I look among 10 crystals of space group P-3m1 for one with a mean nearest-neighbour distance of 2.38 Å within 0.02 Å, calculating each candidate in turn with r2SCAN+rVV10 in VASP. Each candidate's mean atomic mass is known beforehand and appears below.

| candidate | mean atomic mass (u) |
|---|---|
| Ga2Ge2O5 | 41 |
| Pb2Bi2Se5 | 136 |
| SiGe | 50 |
| Ge2Sb2Te5 | 114 |
| AlAuTe2 | 120 |
| Zr2TiSe4S2 | 68 |
| Cd3Te2Se | 112 |
| TiTaS4 | 60 |
| TiPtSe2S2 | 78 |
| TiSn2Se4S2 | 74 |

I chose candidates with this in mind: among crystals of space group P-3m1, earlier results show that the mean nearest-neighbour distance is mostly larger where the mean atomic mass is higher. I start with TiPtSe2S2, whose mean nearest-neighbour distance comes out at 2.47 Å. The result is too high. I move to a lower mean atomic mass and try Zr2TiSe4S2 (68 u), which gives 2.61 Å. Contrary to the rule of thumb, Zr2TiSe4S2 took the value further from the target. The mean atomic mass clearly does not decide everything, and I go on. To bring the value down, I pick Ga2Ge2O5, with a lower mean atomic mass (41 u), and get 2.11 Å. A linear estimate gives a mean atomic mass of about 56 u. The nearest remaining candidate is TiTaS4 with 60 u, and its result is 2.44 Å. A straight line through the last two results puts the target at a mean atomic mass of about 57 u. Of the remaining candidates, SiGe comes nearest (50 u), and it gives 2.39 Å. With this result, the search is complete. This is the crystal I was after.